# The maximum atomic spin moment of films with (010) faces and the search for a target value

Among 13 films with (010) faces, which one has a maximum atomic spin moment of 2.1 μB to within 0.1 μB? We calculate the maximum atomic spin moment with PBEsol in the unnamed code, taking one candidate at a time. The following table gives the density of states near the Fermi level for each candidate. All values come from earlier calculations.

| candidate | crystal structure | film | DOS within 0.2 eV of the Fermi level (states/eV per atom) |
|---|---|---|---|
| Fe2Sb3P(010) | – | 13 Å, P at the surface | 0.584 |
| MnFeP2(010) | Pmn2_1 | 10.4 Å | 0.813 |
| MnW(010) | Cmm2 | 8.5 Å | 1.095 |
| Mn2Fe3Co5Ni5(010) | – | 9 Å, Mn at the surface | 1.200 |
| Zr4CrN5(010) | Immm | 4.5 Å | 0.433 |
| Ti2Ru2SO7(010) | – | 13 Å, S at the surface | 0.569 |
| FeCoCu(010) | – | 8 Å, Cu at the surface | 0.816 |
| AlFeCo(010) | – | 8 Å, Al at the surface | 0.791 |
| CrIn2TeO8(010) | Cmmm | 6.9 Å | 0.287 |
| FeNiB2(010) | Amm2 | 7.1 Å | 0.590 |
| TaCrN2(010) | Cm | 6.2 Å | 0.567 |
| MnCrAs2(010) | – | 12 Å, Cr at the surface | 0.702 |
| CoNiB(010) | Ima2 | 7.4 Å | 0.973 |

We know from earlier results that, within films with (010) faces, a higher density of states near the Fermi level usually comes with a larger maximum atomic spin moment, and we let this guide the choice.

The search opens with MnFeP2(010), which gives 1.8 μB.

To raise the value, the next candidate is CoNiB(010), with a higher density of states near the Fermi level, namely 0.973 states/eV per atom. Its result is 1.2 μB.

For CoNiB(010) the value has moved the wrong way, although the density of states near the Fermi level suggested otherwise. This is a reminder that the density of states near the Fermi level is only a rough guide, and the search continues. Since the value is too low, we choose Mn2Fe3Co5Ni5(010), which has a higher density of states near the Fermi level of 1.200 states/eV per atom. The calculation yields 3.2 μB.

If the value changed linearly with the density of states near the Fermi level, the target would lie at about 1.075 states/eV per atom. Of the candidates still open, MnW(010) (1.095 states/eV per atom) is the closest, and it gives 2.2 μB.

This value lies within the tolerance of the target, so this crystal is the one we were looking for.